Matching a wanted gap between filled and empty levels among selenium-doped crystals that contain sulfur

We look among 9 selenium-doped crystals that contain sulfur for a gap between filled and empty levels of 0.938 eV, within 0.040 eV. The gap between filled and empty levels is computed for a single candidate at a time, using LDA in CP2K. Earlier calculations give the change in volume per atom of each candidate. The table lists them.

```
candidate  crystal structure                      defect  change in volume (%)
InSbTe2S                 R3m  Se-doped, cell of 35 atoms                −0.977
ZnHgS2                    Cm  Se-doped, cell of 36 atoms                 0.824
MgSnTeS                  R3m  Se-doped, cell of 52 atoms                 0.404
SnS2               CdI2 type  Se-doped, cell of 27 atoms                 0.969
ZnS              zinc blende  Se-doped, cell of 32 atoms                 0.989
Cu3TeS3Cl                R3m  Se-doped, cell of 32 atoms                 0.206
Bi3Te2S                P-3m1  Se-doped, cell of 48 atoms                −0.588
BiSBr                   Pnma  Se-doped, cell of 24 atoms                −0.294
HgS              zinc blende  Se-doped, cell of 32 atoms                 0.773
```

The choice follows a trend seen in earlier results for selenium-doped crystals that contain sulfur. In these crystals, the gap between filled and empty levels mostly rises with the change in volume per atom. A larger change in volume per atom usually means a larger gap between filled and empty levels.

First up is Se-doped HgS, with a gap between filled and empty levels of 0.000 eV.

The result is below the target. We turn to a crystal with a larger change in volume per atom: Se-doped ZnS, at 0.989 %. Its result is 1.989 eV.

A linear estimate puts the ideal change in volume per atom at about 0.875 %. Among those left, Se-doped ZnHgS2 is nearest with 0.824 %. It gives 0.382 eV.

A straight line through the last two results puts the target at a change in volume per atom of about 0.881 %. Of the crystals left, Se-doped SnS2 comes closest, at 0.969 %. It gives 0.944 eV.

That does it. Se-doped SnS2 gives 0.944 eV, within range of 0.938 eV.